## Longitudinal speed of sound of Pd2SiGe (Pmn2_1) as a function of share of Pd replaced by Pt, and where it meets the target

The task was to find, by calculation with MACE-MPA-0 in MACE 0.3.16, the share of Pd replaced by Pt at which Pd2SiGe (Pmn2_1) has a longitudinal speed of sound of 4.352 km/s within 0.010 km/s. I should say that runs are possible at 25, 50, 75 and 100 % and at nothing in between.

I started at 75 %, which gave 4.392 km/s. That is too high, and from one run alone it isn't clear which way to go, so the second run was at 100 %. It gave 4.356 km/s. That meets the target within the tolerance, so there was no need to go further. In all, the search used two runs.